The question here is which pressure gives NiPdSiGe (Pm) a mean nearest-neighbour distance of 2.343 Å, within 0.001 Å, and we settled it with r2SCAN calculations in VASP. Calculations are available only at 0, 3, 6 and 9 GPa, so the answer is limited to these settings.

The search began at 9 GPa, where the value is 2.334 Å. It is known that pressure usually brings the atoms closer together. As the value so far is too low, the search turned to 6 GPa, where the result was 2.343 Å. This is within the tolerance, which ends the search after two runs.